Which of 8 crystals of space group F-43m has a formation energy of -1.527 eV/atom, within 0.080 eV/atom? We calculated the formation energy with HSE06 in the unnamed plane-wave code, one candidate at a time. The candidates and their previously known mean atomic mass are as follows.

```
candidate  mean atomic mass (u)
SiGeO4                       27
HfSiO4                       45
SiPbO4                       50
TiSiO4                       23
LiYRhSb                      80
SnSiO4                       35
LiLuRhSb                    102
LiScRhSb                     69
```

Among crystals of space group F-43m, a higher mean atomic mass has mostly been found together with a higher formation energy in earlier results, and the selection of candidates was guided accordingly.

We began with LiYRhSb, for which the formation energy is -1.052 eV/atom. With the value above the target, the search moved to LiScRhSb, a crystal with a lower mean atomic mass (69 u), which gives -1.070 eV/atom. Since the result is too high, SiPbO4, whose mean atomic mass is lower at 50 u, was calculated next, giving -1.545 eV/atom. This agrees with the target of -1.527 eV/atom within the tolerance, so this crystal is the one sought, identified after three runs.